The task is to identify which of 11 crystals that contain tin has a band gap of 0.57 eV within 0.08 eV. Candidates are calculated one after another with PW91, using PySCF. The crystal structures were relaxed beforehand with PBEsol. Known values of the mean atomic mass are collected for every candidate in the table below.

| candidate | structure | mean atomic mass (u) |
|---|---|---|
| BaAl2SnO6 | R32 | 40.6 |
| Tl2SnPbI6 | P4/mmm | 149.6 |
| SrTi2SnO6 | P4mm | 39.8 |
| BaSrTiSnO6 | Pmm2 | 48.8 |
| Ge2SnPb | P-4m2 | 117.8 |
| TiSnPb2O6 | Pmm2 | 67.7 |
| SiGe4Sn3 | P-43m | 84.3 |
| ZrNiSn | half-Heusler | 89.5 |
| Gd2AuSn4 | P-4m2 | 140.9 |
| GeSn | wurtzite | 95.7 |
| Rb2SnBr4Cl2 | I4/mmm | 75.6 |

Among crystals that contain tin, earlier results indicate that the band gap is mostly smaller where the mean atomic mass is higher. This trend was used in selecting candidates. The first candidate is Tl2SnPbI6, for which a band gap of 0.48 eV is obtained. As the value falls short of the target, a candidate with a lower mean atomic mass is chosen, namely Ge2SnPb (117.8 u), which yields 0.00 eV. The result for Ge2SnPb moved away from the target, contrary to the rule of thumb, so the mean atomic mass alone does not determine the outcome. The search is continued. Since the value is too low, the search moves to a lower mean atomic mass. For GeSn, with 95.7 u, 0.00 eV is obtained. A crystal with a lower mean atomic mass is required because the result lies below the target. Rb2SnBr4Cl2, with a mean atomic mass of 75.6 u, is calculated next and gives 1.32 eV. The straight line through the latest two results reaches the target near a mean atomic mass of 87.0 u. ZrNiSn, whose mean atomic mass of 89.5 u is the closest of the remaining candidates, is calculated next and gives 0.56 eV. As this value lies within the tolerance of the target, the search among the crystals was concluded with this candidate.